For IrTe2 (CdI2 type), we look for the biaxial strain in the (11-20) plane that gives a Fermi velocity of 5.719 ×10⁵ m/s within 0.020 ×10⁵ m/s, using r2SCAN+D3(BJ) calculations in VASP. Runs are possible only at -1.5, -0.75, 0, +0.75 and +1.5 %, and the search therefore stays within this set.

At 0 %, the first calculation yields 5.993 ×10⁵ m/s.

Too high. A single run gives no direction, so we add a run at +1.5 %, which yields 5.723 ×10⁵ m/s. This is close enough to the target of 5.719 ×10⁵ m/s, and the protocol ends after two runs.